Finding the biaxial strain in the (001) plane at which TaNbO5 (Pmn2_1) reaches a target in-plane stress

Goal: find the biaxial strain in the (001) plane that gives TaNbO5 (Pmn2_1) an in-plane stress of -10.47 GPa, to within 0.90 GPa. Method: PBEsol in SIESTA. The setting is limited to a fixed set. It can take -3, -1.5, +1.5 and +3 %, and nothing in between.

The search begins at +1.5 %, where the value is 4.17 GPa.

The current result is too high. We know that more stretching needs more tensile stress. So we move to -3 %. The result there is -11.02 GPa.

Result: -3 %, with -11.02 GPa. That meets the target. Runs used: two runs.

To hit -10.47 GPa exactly, the setting would be about -2.84 %. This is an interpolation between the runs.